Using DD-PBE0 in the unnamed plane-wave code, we calculate the band gap of 10 crystals of four elements one at a time until one comes to 4.35 eV, within 0.20 eV. The calculations start from structures that had already been relaxed with r2SCAN. Each candidate comes with a known mean atomic mass, as listed below.

| candidate | mean atomic mass (u) |
|---|---|
| MgZn3Se2S2 (C2) | 55 |
| ZnBiAsSe (R3m) | 107 |
| TiGe3N4O2 (P1) | 35 |
| TiGeN2O (Cc) | 33 |
| ZnAlSbSe (R3m) | 73 |
| ZnAlPSe (R3m) | 51 |
| MgZnSeS (Cc) | 50 |
| Ti3GeN4O2 (P1) | 30 |
| ZnInAsSe (R3m) | 84 |
| Hf2SiGeO8 (I-4m2) | 49 |

For crystals of four elements, earlier results suggest that the band gap is mostly smaller where the mean atomic mass is higher. We let this guide the search. We start with ZnBiAsSe, which gives 0.53 eV. The result is below the target, so we pick a crystal with a lower mean atomic mass. ZnAlSbSe, at 73 u, gives 0.84 eV. That is too low, so next comes a crystal with a lower mean atomic mass: TiGeN2O, whose mean atomic mass is 33 u. It gives 4.43 eV. With this result inside the tolerance, the search has found its crystal after three runs.